Which of 11 crystals that contain scandium has a formation energy of −2.66 eV/atom, within 0.09 eV/atom? Candidates are calculated one by one, using PBEsol in the unnamed code.

For each candidate, the volume per atom from previous calculations is tabulated below.

| candidate | structure | volume per atom (Å³) |
|---|---|---|
| CaMg4Sc | F-43m | 25.049 |
| Sc4InN5 | Immm | 11.433 |
| Sc3Al5N8 | Pm | 11.696 |
| Sc2AsTe | R-3m | 22.082 |
| YSc2In2N5 | R-3m | 12.320 |
| ScTaO4 | Pnc2 | 11.543 |
| ScAl2SbO6 | R3 | 10.286 |
| ScCrO3 | R3c | 10.282 |
| ScAgSn | P-62m | 20.651 |
| Sc3AlO | Pm-3m | 16.315 |
| ScHg2SbO6 | Fm-3m | 12.735 |

Among crystals that contain scandium, a larger volume per atom has generally gone with a higher formation energy in earlier results, and the search is steered accordingly.

The first candidate is YSc2In2N5, with a formation energy of −1.09 eV/atom. Being too high, this points towards a smaller volume per atom. The candidate ScCrO3, with a volume per atom of 10.282 Å³, gives −2.78 eV/atom. The straight line through the two latest results meets the target at a volume per atom of about 10.427 Å³. Among the remaining crystals ScAl2SbO6, with 10.286 Å³, is closest, and its result is −2.67 eV/atom. ScAl2SbO6 meets the target with −2.67 eV/atom, after three runs.